The effective hole mass of crystals that contain aluminium: locating a target value

Which crystal has an effective hole mass of 1.50 mₑ, within 0.06 mₑ? There are 15 crystals that contain aluminium to choose from. We calculate the effective hole mass for one at a time, with r2SCAN in VASP. Start with what is known. Earlier calculations give the following band gaps for the candidates.

```
candidate,band gap (eV)
Al8As5P3 (Amm2),1.7
NbAlO4 (I-4m2),2.1
AlIn3As2P2 (P1),1.1
YAlGaN3 (Imm2),2.0
Al2In3P5 (R3m),1.6
Al2GaSbAs2 (I-4m2),1.3
Al3Ga2Sb5 (R3m),0.9
Sc3Al3Ga3In2BN12 (P3),2.1
ZrAl2O5 (Cmcm),5.3
NbAlO4 (Pbcn),3.2
AlGa3O6 (R3),4.1
Al2GaAs2P (I-4m2),1.7
Hf2Al2O7 (C2/m),4.2
AlGaInSb3 (P1),0.7
Sc2Al3InN6 (Amm2),2.0
```

What do earlier results tell us? For crystals that contain aluminium, the effective hole mass is mostly larger when the band gap is larger. We pick candidates with this in mind. For AlGaInSb3, the first candidate, we get 0.12 mₑ. Too low. We move to a larger band gap and choose NbAlO4 (Pbcn) (3.2 eV). This gives 1.48 mₑ. The search ends here, since this crystal is the one we looked for.